For Se (C2/m), a density of 5.83 g/cm³ is wanted, within 0.01 g/cm³. The pressure that gives it is found from r2SCAN calculations in VASP. The runs are limited to 0, 0.5, 1 and 2 GPa.

A first run at 0 GPa gives 5.72 g/cm³. The present value is too low. The side to search is set by a known relation: pressure raises the density. Accordingly 1 GPa is used. It yields 5.82 g/cm³. This is within the tolerance, and the search ends.